We search 12 crystals of space group I4/m that contain oxygen for a formation energy of -1.61 eV/atom, within 0.08 eV/atom, calculating one candidate at a time with PBEsol in SIESTA 5.4.2. The table below lists the mean nearest-neighbour distance of each candidate from earlier calculations.

| candidate | mean nearest-neighbour distance (Å) |
|---|---|
| Sr2HfSnO6 | 2.1671 |
| Sc2ZnGeO6 | 1.9341 |
| Ba2CaWO6 | 2.1369 |
| Ca2TaBiO6 | 2.1087 |
| ZnGa2GeO6 | 1.9027 |
| Ba2TaBiO6 | 2.1788 |
| Sr2ZrTiO6 | 2.0973 |
| Sr2NbRuO6 | 2.1125 |
| Ba2SnPbO6 | 2.2257 |
| Sr2ZnWO6 | 2.0711 |
| Sr2ZrHfO6 | 2.1738 |
| ZnIn2GeO6 | 1.9602 |

For crystals of space group I4/m that contain oxygen, earlier results indicate that the formation energy is mostly lower where the mean nearest-neighbour distance is larger. The choice of candidates follows this.

1. Starting with Sr2ZrHfO6, the result is -3.56 eV/atom.
2. This lies below the target. With its smaller mean nearest-neighbour distance of 1.9027 Å, ZnGa2GeO6 is calculated next and gives -1.27 eV/atom.
3. A linear estimate from the last two results places the target near a mean nearest-neighbour distance of 1.9430 Å. The closest remaining candidate is Sc2ZnGeO6, at 1.9341 Å, with -2.38 eV/atom.

The search produced no match. Its rule and the results obtained narrow the required mean nearest-neighbour distance to between 1.9027 Å and 1.9341 Å, and no candidate still untested lies in that range. Of the crystals computed, ZnGa2GeO6 gave the closest value, -1.27 eV/atom.